We search for the biaxial strain in the (100) plane that brings the density of AlBN2 (P-4m2) to 3.460 g/cm³, within 0.010 g/cm³, using PET-OMAD-S+D3(BJ) calculations in UPET. Only the settings -2, -1, 0, +1 and +2 % are accessible to the calculations.

The run at 0 % comes first and gives 3.437 g/cm³. The value so far is too low. Since stretching a crystal usually lowers its density, the next setting is -1 %, which gives 3.490 g/cm³. No available setting reaches the target of 3.460 g/cm³ within tolerance. The results for the neighbouring settings -1 % and 0 % bracket it, but neither is close enough. The closest is 0 %, with 3.437 g/cm³, and a straight line between the two results reaches the target at about -0.4 %.